The aim is to find the biaxial strain in the (110) plane at which MgC2 (rutile) attains a minimum direct gap of 3.188 eV, to within 0.008 eV. Calculations with PBEsol in GPAW provide the answer. Before these calculations, the crystal structures had been relaxed with r2SCAN. Only the settings -0.8, 0, +0.8 and +1.6 % enter the calculations, so the answer must come from among them.

The search starts at -0.8 %, where the result is 3.029 eV. Because the opening run already sits at the end of the range and falls short of the target, the search can only continue in one direction. The next run uses 0 % and yields 3.089 eV. A linear estimate places the target at about +1.32 %. Taking the nearest available setting, +1.6 %, we obtain 3.185 eV. The value now falls within the tolerance, which ends the search after three runs.